The question here is which of 11 crystals that contain aluminium has a mean nearest-neighbour distance of 1.914 Å, within 0.030 Å. The mean nearest-neighbour distance is calculated with LDA in SIESTA, one candidate at a time.

Here are the candidates with their mean atomic masses, which are known in advance:

| candidate | structure | mean atomic mass (u) |
|---|---|---|
| Hf3AlC | Pm-3m | 115 |
| AlGaRu2 | Heusler | 75 |
| AlInSe2 | Cm | 75 |
| HfAlIrRu | F-43m | 125 |
| AlInO3 | C2/m | 38 |
| Al2HgSe2 | R-3m | 82 |
| AlGa3SbAs3 | P3m1 | 73 |
| AlGaIn4P6 | Cm | 62 |
| Al3In2AsP4 | R3m | 51 |
| Sc2AlAg3O6 | C2/m | 45 |
| Al2Pt | I4/mcm | 83 |

Earlier results for crystals that contain aluminium show that those with a higher mean atomic mass mostly have a larger mean nearest-neighbour distance, so I used that to guide the choice. First came AlGaRu2. Its mean nearest-neighbour distance came out at 2.570 Å. Too high, so the search moved to a lower mean atomic mass. The next candidate, AlInO3 with 38 u, gave 1.914 Å. That matches the target of 1.914 Å within the tolerance, so this is the crystal I was looking for. It took two runs to find it.